### Finding a target band gap among crystals that contain oxygen

Which of 8 crystals that contain oxygen has a band gap of 3.3 eV, within 0.2 eV? We calculate the band gap with AM05 in ABINIT 10.8.3, one candidate at a time. The structures come from an earlier relaxation with LDA. We already know the mean atomic mass of every candidate, as the table shows.

```
candidate,structure,mean atomic mass (u)
TiSiO4,Cmmm,23.3
HfSi2O6,C222,36.7
Ta2O5,Pmm2,63.1
WClO2,P4/mmm,62.8
SiO2,P4_32_12,20.0
SnSiO4,Cmmm,35.1
Al2O3,C2/m,20.4
CdSnO3,R-3,55.8
```

For crystals that contain oxygen, earlier results link a higher mean atomic mass to a smaller band gap in most cases. We let this steer the search.

We begin the search with TiSiO4 and obtain 1.1 eV.

Since the value lies below the target, we move to a lower mean atomic mass and take SiO2, at 20.0 u. It yields 5.8 eV.

We fit a straight line to the last two results and read off a mean atomic mass of about 21.8 u. Next is Al2O3, whose mean atomic mass of 20.4 u is closest. It gives 4.8 eV.

With a target of 3.3 eV, the results and the search rule bound the mean atomic mass below by 20.4 u and above by 23.3 u. No untried candidate lies within these bounds, so the search stops after three runs without a result. The closest result is that of Al2O3, 4.8 eV.